The aim is to find the share of B replaced by Al at which BP (zinc blende) has a density of 2.774 g/cm³, to within 0.030 g/cm³. Runs are made with CHGNet 0.3.0 in the chgnet package. The calculations are limited to 0, 25, 50, 75 and 100 %, and no other settings are possible.

At 50 % the result is 2.586 g/cm³.

The result lies below the target. To find the direction, a second point is calculated at 75 %. It gives 2.412 g/cm³.

A linear estimate through the two latest runs points to about 23 %. Taking the nearest setting, 25 %, we obtain 2.768 g/cm³.

With this, the target 2.774 g/cm³ is met within the tolerance. The search is complete.